Target: an electronic permittivity of 3.983, within 0.070, among 10 crystals that contain calcium. Candidates are computed one by one using r2SCAN+D4 in the unnamed code. The table lists the minimum direct gap of each candidate, taken from earlier calculations.

```
candidate         minimum direct gap (eV)
CaO (rock salt)                       4.6
Ca2SiO4 (I4/mmm)                      5.7
CaF2 (fluorite)                       8.3
CaCl2 (Pnnm)                          6.1
SrCa2O3 (Immm)                        3.4
Ca2MgO3 (P-3m1)                       5.2
CaF2 (Pnnm)                           7.6
CaBr2 (Pnnm)                          5.1
Ca2ZnO3 (P-3m1)                       4.0
Ca2CdO3 (P-3m1)                       3.3
```

Among crystals that contain calcium, a larger minimum direct gap has mostly gone with a lower electronic permittivity in earlier results. The choice follows this.

First up is CaF2 (fluorite): 2.196. Below the target, hence Ca2ZnO3 next, whose minimum direct gap of 4.0 eV is smaller. Result: 3.924. The result is within tolerance, so this is the crystal sought, and the search ends after two runs.